This search covers 11 crystals that contain iodine. The goal is a bulk modulus of 26 GPa, within 1 GPa. Each candidate is calculated in turn with PBE+D3(BJ) in the unnamed plane-wave code. Earlier calculations give the volume per atom for every candidate. They are listed here.

```
candidate          volume per atom (Å³)
ZnPbI4 (R-3m)                     35.98
AgBiAsI (R3m)                     27.51
AgBiSbI (R3m)                     30.20
CaPb3I8 (P-3m1)                   41.31
Cd2AsI (R3m)                      32.94
MgCdPI (P3m1)                     30.51
AgBiPI (R3m)                      26.03
BiSbS2I2 (Pmn2_1)                 29.38
NaInI4 (P3m1)                     34.65
LaBiI2O2 (P4mm)                   25.08
Zr3HfP4I4 (P3m1)                  26.28
```

For crystals that contain iodine, earlier data link volume per atom and bulk modulus in opposite directions. A larger volume per atom mostly comes with a lower bulk modulus. The search follows this link. For CaPb3I8, the first candidate, the bulk modulus is 14 GPa. This is too low. So a crystal with a smaller volume per atom is next: ZnPbI4, with 35.98 Å³. It gives 16 GPa. The result is below the target. The next candidate should have a smaller volume per atom. That is Cd2AsI, at 32.94 Å³, which gives 26 GPa. This crystal reaches 26 GPa within the tolerance. The search stops here.